The target is a minimum direct gap of 1.032 eV for Ga6AsN5 (P31m), with a tolerance of 0.008 eV. We vary the biaxial strain in the (0001) plane and compute each setting with PBEsol in VASP. Runs are possible only at -1.2, 0, +1.2 and +2.4 %, and the search therefore stays within this set.

At 0 %, the first calculation yields 0.991 eV.
We are below the target and do not yet know the direction, so we probe −1.2 %. The result is 1.027 eV.
The value falls within the tolerance. We stop the search.